Which of 14 crystals that contain aluminium has a volume per atom of 11.96 Å³, within 0.20 Å³? The volume per atom is calculated with SevenNet-l3i5 in SevenNet 0.13.0 for one candidate at a time. Below, each candidate is listed with its mean atomic mass, which is already known.

```
candidate    structure  mean atomic mass (u)
Al3NiPt           P3m1                 66.94
Al3NiPtIr         P4mm                 87.82
TiAlCuPt          P4mm                 83.37
LaAl2Cu3O6        C2/m                 39.96
AlInBi2            R3m                139.94
Al5InWO12           P1                 32.92
AlNiCu2        Heusler                 53.19
Al3GaIn4O12         R3                 40.10
AlIn3O6            R32                 46.74
Al3NiRu2          Cmmm                 56.96
AlGaCu2O4        P-31m                 35.97
TiAl2PbO6       P4/mmm                 40.50
Al2CuAuO4        P-6m2                 47.31
SrAl2B2O7          R32                 22.93
```

Since earlier results for crystals that contain aluminium mostly pair a higher mean atomic mass with a larger volume per atom, the candidates are chosen accordingly.

The search starts with Al3NiRu2, which gives 13.21 Å³.

The result is too high. The next candidate therefore has a lower mean atomic mass: AlNiCu2, at 53.19 u, which gives 12.01 Å³.

The value matches 11.96 Å³ within the tolerance, so this is the crystal sought.